Search for the biaxial strain in the (001) plane that sets the strain normal to the plane of Yb2SO (P4/mmm)

Using r2SCAN in the unnamed code, runs at several settings of the biaxial strain in the (001) plane are made until the strain normal to the plane of Yb2SO (P4/mmm) lies within 0.050 % of 0.233 %. The available settings are limited to -2, -1, +1 and +2 %.

The first run, at −2 %, gives 0.453 %. Given that a crystal that is stretched in a plane usually gets thinner across it and that the present value is too high, the next run uses −1 %. Its result is 0.227 %. The target is reached at −1 %, where the value is 0.227 %. In total, two runs were made.